Identification of a crystal of prescribed Debye temperature among crystals of space group Pm

The task is to find, among 9 crystals of space group Pm, one whose Debye temperature equals 302.24 K within 4.00 K. Each candidate is calculated in turn with UPET at the PET-OMat-S level. Earlier calculations have given the mean nearest-neighbour distance for every candidate. These values are collected below.

```
candidate	mean nearest-neighbour distance (Å)
Al4SeS3	2.337
Co2Pt2SiSn3	2.516
Zn5HgS6	2.371
VCo8Si2Ge	2.342
Sr4Ca4GeSn3	3.246
Cd3PbSe2S2	2.627
Mg4TeSe2S	2.558
ScAlGa4In2As8	2.520
GaIn3Sb2AsP	2.600
```

In earlier results for crystals of space group Pm, the mean nearest-neighbour distance and the Debye temperature mostly change in opposite directions: a larger mean nearest-neighbour distance is accompanied by a lower Debye temperature. The choice of candidates follows this trend. For Mg4TeSe2S, the first candidate, a Debye temperature of 246.09 K is calculated. Since the result is too low, a smaller mean nearest-neighbour distance is required. The candidate VCo8Si2Ge (2.342 Å) gives 512.00 K. By a straight line through the last two points, the target lies near a mean nearest-neighbour distance of 2.512 Å. Co2Pt2SiSn3, with 2.516 Å, comes closest and gives 267.49 K. The value falls short of the target. Next, Zn5HgS6 is chosen for its smaller mean nearest-neighbour distance (2.371 Å), and 302.71 K is obtained. The crystal looked for is thus identified, its result matching the target of 302.24 K.